Find the biaxial strain in the (010) plane for which the band gap of Bi3SbTe4Se2 (Pm) is 0.45 eV, to within 0.02 eV. The band gap comes from evGW0@r2SCAN calculations in VASP. All structures were first relaxed with HSE06+D3. The calculations here then started from them. The available settings are -2, -1, 0, +1 and +2 %. There are no runs at any other setting.

The first run is at 0 % and gives 0.54 eV. +2 % next, since the result is too high and a single run shows no direction. It gives 0.70 eV. A linear estimate from the last two runs gives about −1.1 %. The closest available setting is −1 %, and it gives 0.45 eV. This lies within the tolerance of the target, and the search is done.